## Finding the strain along [100] under uniaxial stress that gives Al2SbP (P-4m2) a chosen maximum zone-centre phonon frequency without LO shift

The question here is at which strain along [100] under uniaxial stress the maximum zone-centre phonon frequency without LO shift of Al2SbP (P-4m2) reaches 378.42 cm⁻¹, within 0.70 cm⁻¹. We answer it with PBE calculations in VASP. The settings we can run are -2.4, -1.2, 0, +1.2 and +2.4 %, and those are the only ones available to us.

Starting at 0 %, we get 371.01 cm⁻¹. The result is too low, and we need a second point to know which way to move. At +2.4 % we get 370.27 cm⁻¹. That step went the wrong way, so we go to the other side, to −2.4 %. It gives 384.95 cm⁻¹.

Now the target is bracketed by −2.4 % and 0 %. The next run is at −1.2 %, in between, and it gives 378.12 cm⁻¹. This result is close enough to the target of 378.42 cm⁻¹, which ends the search. Between the runs, we can interpolate: exactly 378.42 cm⁻¹ would come at about −1.25 %.